A search over the pressure for a target volume per atom in AlPd (CsCl type)

The aim is a volume per atom of 12.98 Å³ for AlPd (CsCl type), within 0.07 Å³, by changing the pressure. Each setting was calculated with PBEsol, using CP2K 2026.2. Keep in mind that we can only run the calculations at 0, 5, 10 and 20 GPa, so the answer has to be one of those settings.

I started at 0 GPa, which gives 14.28 Å³. The current result is too high, and pressure lowers the volume per atom. Putting those two together, the next setting to try was 10 GPa. It gave 13.54 Å³. From the last two runs, a linear estimate gives about 17.6 GPa. Taking the nearest available setting, 20 GPa, the result is 12.97 Å³. That meets the target: at 20 GPa the value is 12.97 Å³, close enough to 12.98 Å³. It took three runs in all.